How the biaxial strain in the (11-20) plane changes the strain normal to the plane of ZrFe6Ge6 (P6/mmm)

We want the strain normal to the plane of ZrFe6Ge6 (P6/mmm) to equal 0.9 %, within 0.2 %. The setting we vary is the biaxial strain in the (11-20) plane. Each run is a MACE-MPA-0 calculation in MACE. Only the following settings can be chosen for a run: -2.4, -1.2, +1.2 and +2.4 %.

Our starting point is +1.2 %. There the calculation gives -0.7 %.

The current value is too low. Here the physics helps, since a crystal that is stretched in a plane usually gets thinner across it. The next setting is therefore -1.2 %. It gives 0.8 %.

That is what we wanted. The target of 0.9 % is reached within the tolerance, and the search ends after two runs.